Search over thickness of a film with (110) faces for a wanted surface energy of NiSi2 (fluorite)

The question was which thickness of a film with (110) faces gave NiSi2 (fluorite) a surface energy of 1.327 J/m², within 0.002 J/m². It was answered with calculations using PBEsol in the unnamed code. Calculations could be carried out only at 3.8, 7.6, 11.4 and 15.2 Å.

The search began at 7.6 Å, which gave 1.339 J/m². The result was too high. With only one point, the direction was unknown, so 11.4 Å was tried next, and it gave 1.327 J/m². This value was accepted as within the tolerance, which ended the search.